This section finds, by PBEsol calculations in VASP 6.6.1, the strain along [0001] under uniaxial stress at which the density of Zr3HfN4 (R-3m) comes within 0.01 g/cm³ of 9.08 g/cm³. Calculations are available only at -2.25, -1.5, -0.75 and 0 %.

An initial calculation at 0 % gives 9.02 g/cm³. It is known that stretching a crystal usually lowers its density. As the value so far is too low, the search continued with -0.75 %. The result was 9.05 g/cm³. The straight line through the previous two results meets the target at roughly -1.50 %, so the next run is at -1.5 %, the closest setting available. It gives 9.08 g/cm³. The deviation from the target 9.08 g/cm³ is within the tolerance, so the search stops here.